I looked among 10 crystals with the zinc-blende structure that contain lead for a lattice parameter a of 6.32 Å, within 0.05 Å. The lattice parameter a was calculated for one candidate after another, with PBE in VASP 6.6.1.

The table below gives the known mean atomic mass of every candidate.

```
candidate  mean atomic mass (u)
PbSe                        143
PbS                         120
WPb                         196
SiPb                        118
TaPb                        194
PbAs                        141
PbO                         112
PbC                         110
FePb                        132
PbTe                        167
```

Among crystals with the zinc-blende structure that contain lead, earlier results show that those with a higher mean atomic mass mostly have a larger lattice parameter a. I used this to guide the choice. A first run for PbAs gives 6.65 Å. That is too high, so I turned next to a crystal with a lower mean atomic mass: PbS, whose mean atomic mass is 120 u. It gives 6.65 Å. Too high, so I looked for a lower mean atomic mass and took PbC (110 u). The result is 5.34 Å. A straight line through the last two results puts the target at a mean atomic mass of about 117 u. Of the remaining candidates, SiPb comes nearest, at 118 u. It gives 6.29 Å. This crystal meets the target of 6.32 Å, and I ended the search here.